For Hf2BO (R-3m), we search for the share of B replaced by N that brings the volume per atom to 13.22 Å³, accepting any result within 0.06 Å³. All runs use MACE-MPA-0 in MACE. Runs are available at 0, 25, 50 and 75 % and at no other settings.

A first calculation at 25 % returns 12.70 Å³.

The result is lower than wanted. Which way to move is not yet known from one run, so the next calculation is at 0 %. It gives 13.18 Å³. This is within the tolerance, so the search is complete.